Among 12 crystals that contain molybdenum, the aim is to find one with an effective hole mass of 2.0 mₑ, within 0.1 mₑ, calculating one candidate at a time with r2SCAN in VASP.

For each candidate, the band gap is already known from earlier calculations and is given in the following table.

| candidate | structure | band gap (eV) |
|---|---|---|
| CsInMoS4 | F-43m | 0.99 |
| BaWMoPbO8 | I-4 | 3.85 |
| Zn3MoN4 | P2_1 | 0.60 |
| K3MoBr6 | Fm-3m | 2.39 |
| HfCdMoO6 | P312 | 2.49 |
| Ba3SrMo4O16 | P1 | 4.40 |
| Li2MoGeO6 | R-3 | 2.70 |
| SrMoSe4 | I4_1/a | 0.54 |
| Au2MoO4 | spinel | 0.74 |
| ZnMoN2 | P6_3/mmc | 0.46 |
| NbVMoO8 | Cm | 1.30 |
| CaMoO4 | I4_1/a | 3.80 |

The choice of the next candidate draws on earlier results for crystals that contain molybdenum: there, a larger band gap mostly accompanies a larger effective hole mass.

For K3MoBr6, the first candidate, the effective hole mass comes out as 2.4 mₑ. With the value too high, NbVMoO8 follows, having a smaller band gap of 1.30 eV. It gives 2.1 mₑ. This crystal is therefore the one that was sought.